Which of 13 crystals that contain silicon has a minimum direct gap of 2.66 eV, within 0.10 eV? The minimum direct gap is calculated for one candidate at a time. The calculations use LDA in GPAW 26.7.0.

The mean nearest-neighbour distance of every candidate is known from earlier calculations. Here they are.

| candidate | mean nearest-neighbour distance (Å) |
|---|---|
| MgBeSi2As4 (I-4) | 2.323 |
| Si3N4 (Fd-3m) | 1.799 |
| ZrSi7C8 (P3m1) | 1.897 |
| SiGe3 (P6_3mc) | 2.393 |
| SiGe5N8 (Pm) | 1.801 |
| Mg2SiSnAs4 (I-4) | 2.436 |
| TiSi3O8 (Pmmm) | 1.783 |
| Lu2Si2O7 (C2/m) | 1.731 |
| LuTaSiGeO8 (I-4m2) | 1.764 |
| SiC (wurtzite) | 1.875 |
| Ba3Si2 (P4_32_12) | 2.956 |
| Y2Ni2SiTe (R3m) | 2.558 |
| ZnCu2SiTe4 (I-42m) | 2.515 |

Earlier results for crystals that contain silicon show a trend. Those with a larger mean nearest-neighbour distance mostly have a smaller minimum direct gap. This guides the choice.

Start with ZnCu2SiTe4. The calculation gives 0.28 eV. The value falls short. So the search moves to a smaller mean nearest-neighbour distance. Next is ZrSi7C8, with 1.897 Å. It yields 0.98 eV. This lies below the target. A smaller mean nearest-neighbour distance should help. Lu2Si2O7 is taken next, with a mean nearest-neighbour distance of 1.731 Å. The result is 4.63 eV. A linear estimate points to a mean nearest-neighbour distance of roughly 1.821 Å. Of the remaining crystals, SiGe5N8 is closest, with 1.801 Å. The calculation gives 2.65 eV. The value lies within the tolerance. The crystal we wanted has been found.